Among 13 single layers, the goal is an ionisation energy of 7.470 eV, within 0.100 eV. Candidates are calculated individually with SCAN using GPAW. The atomic positions and cell shapes were taken from a prior PBEsol relaxation.

The band gap values below come from earlier calculations, one for each candidate.

| candidate | band gap (eV) |
|---|---|
| Sb2As2Te3S3 | 0.34 |
| Sc2Sb2Te3S3 | 1.03 |
| TiSn2S6 | 0.89 |
| BiI3 | 2.78 |
| SnSO4 | 4.77 |
| ZrSnS4 | 0.60 |
| SnSe2 | 1.04 |
| CrCl3 | 3.10 |
| GaIn2S3 | 2.55 |
| HfTiSe2S2 | 0.91 |
| ZrHfS4 | 1.42 |
| GeP | 1.87 |
| SnSeO4 | 3.76 |

Among single layers, the earlier results show a trend: a larger band gap mostly comes with a higher ionisation energy. This tells us where to look. The first candidate, HfTiSe2S2, gives 6.628 eV. That is too low, so the next candidate should have a larger band gap: GeP, with 1.87 eV. It gives 5.843 eV. With GeP the value went the wrong way, contrary to the expected trend. The band gap clearly does not determine everything. Since the result is too low, I moved to a crystal with a larger band gap, namely SnSeO4 (3.76 eV), which gives 8.184 eV. Fitting a straight line to the last two results suggests a band gap of about 3.18 eV. Among the remaining candidates, CrCl3 (3.10 eV) is nearest, and it gives 7.496 eV. That is within tolerance, so this crystal is the answer to the search.